### Finding the strain along [001] under uniaxial stress that gives BeS (zinc blende) a chosen mean nearest-neighbour distance

Using r2SCAN in GPAW, we look for the strain along [001] under uniaxial stress that brings the mean nearest-neighbour distance of BeS (zinc blende) to 2.1170 Å, within 0.0004 Å. The set of allowed settings is limited to -1.5, -0.75, 0, +0.75 and +1.5 %.

At 0 %, the first run gives a value of 2.1122 Å.
To correct a value that is too low, we use the fact that stretching a crystal usually moves its atoms apart. This leads to +1.5 %, and the run gives 2.1170 Å.
This meets the tolerance, and the search finishes.